### Log: screening crystals that contain lead by mean nearest-neighbour distance

Question for this entry: which of the 15 crystals that contain lead reaches a mean nearest-neighbour distance of 3.219 Å (within 0.040 Å)? Each candidate gets its own WC calculation in SIESTA 5.4.2.

The mean atomic mass is already known for every candidate and is listed below.

```
candidate                  mean atomic mass (u)
HfPbO3 (Pnma)                             86.74
Ge2Pb5C3 (P3m1)                          121.73
PbI2 (Pnma)                              153.67
TiSnPb2O6 (P4/mmm)                        67.70
BaSn2PbO6 (P4/mmm)                        67.79
PbSbS2Br (C2/m)                           94.60
ZrTiPb2O6 (I4mm)                          64.95
ZrTiPb2O6 (R3m)                           64.95
SrPb3O4 (Pm-3m)                           96.65
ZnPbSeS (P3m1)                            95.90
ZnPb3Se4 (P3m1)                          125.36
Sr2NbPbO6 (P4/mmm)                        57.13
Ba2TiPbO6 (P4/mmm)                        62.57
CsPbF3 (cubic perovskite)                 79.42
LaSnPb2 (P4/mmm)                         168.00
```

Among crystals that contain lead, a higher mean atomic mass has mostly gone with a larger mean nearest-neighbour distance in earlier results, so I let that guide the choice. For SrPb3O4, the first candidate, the result is 2.593 Å. To bring the value up I chose PbI2, whose mean atomic mass of 153.67 u is higher. Its result is 3.209 Å. This is within tolerance, so the search ends here after two runs.